CaF2 (fluorite): finding the strain along [001] under uniaxial stress that gives the wanted band gap

This entry records a search over strain along [001] under uniaxial stress for CaF2 (fluorite). The target is a band gap of 10.616 eV, within 0.009 eV, and each run is a G0W0@PBE calculation in ABINIT 10.8.3. Before these calculations I relaxed the structures with PBEsol. The available runs cover 0, +1, +2 and +3 % and nothing in between.

The first run, at 0 %, gives 10.670 eV.

My first run used a setting at one end of the available range, and the value came out too high. That left only the settings on one side. I ran +2 % next, and it gave 10.551 eV.

A linear estimate gives about +0.9 %. The nearest available setting is +1 %, and there the value is 10.617 eV.

That is within the tolerance, so I ended the search here after three runs.

The table below gives every run, in the order in which I ran them.

| strain (%) | band gap (eV) |
|---|---|
| 0 | 10.670 |
| 2 | 10.551 |
| 1 | 10.617 |